### Searching films that contain indium for a target surface energy

Which of 12 films that contain indium has a surface energy of 0.73 J/m², within 0.05 J/m²? We calculate the surface energy for one candidate at a time, with PBEsol in the unnamed code.

For each candidate, earlier calculations provide the mean nearest-neighbour distance. We list these values below.

<table>
<tr><th>candidate</th><th>crystal structure</th><th>film</th><th>mean nearest-neighbour distance (Å)</th></tr>
<tr><td>AlIn4Sb5(010)</td><td>Cm</td><td>9.1 Å</td><td>2.75</td></tr>
<tr><td>InBi(101)</td><td>P4/nmm</td><td>3.5 Å</td><td>2.98</td></tr>
<tr><td>GaInAg2Se4(100)</td><td>I-4</td><td>15.0 Å</td><td>2.46</td></tr>
<tr><td>Sc2GaInN4(010)</td><td>P2_1/m</td><td>7.9 Å</td><td>2.06</td></tr>
<tr><td>InN(110)</td><td>rock salt</td><td>8.2 Å</td><td>2.26</td></tr>
<tr><td>In2TlP3(11-20)</td><td>P3m1</td><td>6.3 Å</td><td>2.54</td></tr>
<tr><td>Al3InAs4(010)</td><td>Cm</td><td>6.1 Å</td><td>2.46</td></tr>
<tr><td>AlInP2(11-20)</td><td>P3m1</td><td>6.0 Å</td><td>2.39</td></tr>
<tr><td>AlGa2InSb4(11-20)</td><td>R3m</td><td>6.6 Å</td><td>2.67</td></tr>
<tr><td>La2InNi2(100)</td><td>P4/mbm</td><td>7.5 Å</td><td>2.57</td></tr>
<tr><td>AlGaInP3(11-20)</td><td>P3m1</td><td>4.0 Å</td><td>2.33</td></tr>
<tr><td>Al3In3SbAs3P2(10-10)</td><td>P31m</td><td>18.6 Å</td><td>2.47</td></tr>
</table>

We draw on earlier results for films that contain indium. In these, a larger mean nearest-neighbour distance mostly means a lower surface energy. That steers the choice. Candidate one is InBi(101). The calculation gives 0.44 J/m². The result lies below the target. The next candidate needs a smaller mean nearest-neighbour distance. We take AlIn4Sb5(010) (2.75 Å) and get 0.45 J/m². We need a higher value, so we move to a smaller mean nearest-neighbour distance. AlGa2InSb4(11-20) has 2.67 Å and gives 0.54 J/m². We draw a straight line through the last two points. It predicts the target near a mean nearest-neighbour distance of 2.50 Å. The closest remaining candidate is Al3In3SbAs3P2(10-10) (2.47 Å). Its result is 0.59 J/m². Below the target. Next comes AlInP2(11-20), with a smaller mean nearest-neighbour distance of 2.39 Å. It gives 0.77 J/m². That matches the target of 0.73 J/m², and we stop here after five runs.